A density of 8.11 g/cm³, within 0.40 g/cm³, is the target for a search among 13 crystals of two elements. The calculations use MACE-MPA-0 in MACE 0.3.16, one candidate after another. The mean atomic mass of each candidate is already known:

| candidate | mean atomic mass (u) |
|---|---|
| MgO2 (Pa-3) | 19 |
| MnIr (P4/mmm) | 124 |
| CuS (R3m) | 48 |
| Hf2Pd (I4/mmm) | 154 |
| SrAl2 (cubic Laves) | 47 |
| ZnS (R3m) | 49 |
| Ag2O (Pn-3m) | 77 |
| TiMo (Cmmm) | 72 |
| Al3Ru (R-3m) | 46 |
| CoSb2 (Pa-3) | 101 |
| YB2 (P6/mmm) | 37 |
| AuPb2 (I4/mcm) | 204 |
| CoCu5 (P2/m) | 63 |

Among crystals of two elements, a higher mean atomic mass has mostly gone with a higher density in earlier results, and the search uses this as a guide.

The search starts with YB2, which gives 5.12 g/cm³.

Too low, so the search moves to a higher mean atomic mass. The choice is TiMo, with 72 u, which gives 7.47 g/cm³.

A straight line through the two latest results gives about 82 u for the mean atomic mass. The nearest candidate left, Ag2O at 77 u, gives 6.82 g/cm³.

The result for Ag2O moved away from the target, against the rule of thumb, so the mean atomic mass is not all that counts. Since the value lies below the target, CoSb2 is chosen next for its higher mean atomic mass of 101 u. It yields 8.28 g/cm³.

The result lies within the tolerance, so this crystal is the one sought. The search took four runs.